### Search over thickness of a film with (10-10) faces for a target mean nearest-neighbour distance of LiBr (wurtzite)

This search looks for the thickness of a film with (10-10) faces at which LiBr (wurtzite) reaches a mean nearest-neighbour distance of 2.464 Å, within 0.002 Å. I ran the calculations with PET-MAD-S 1.6+D3(BJ) in UPET 0.3.1. I can only run calculations at the following settings: 3.6, 7.2, 10.7 and 14.3 Å.

I began with a run at 7.2 Å, which gave 2.428 Å. With the value too low and only one run done, I chose 10.7 Å as a probe. It gave 2.451 Å. The direction was right, the step too small. At 14.3 Å I obtained 2.465 Å. The result lies within the tolerance of the target, so no further runs are needed.